For Cu3SbSe4 (I-42m), the volume per atom should be 23.33 Å³, within 0.01 Å³. Which strain along [001] under uniaxial stress gives this? PET-OMat-S calculations in UPET are used to find out. We can run the calculation at -1, 0, +1 and +2 % only.

The first run is at 0 %. It gives 23.28 Å³. At this point the value is too low. The next setting follows from a known fact: stretching a crystal usually gives it more volume. So we take +1 %. This gives 23.33 Å³. That is close enough. The search took two runs.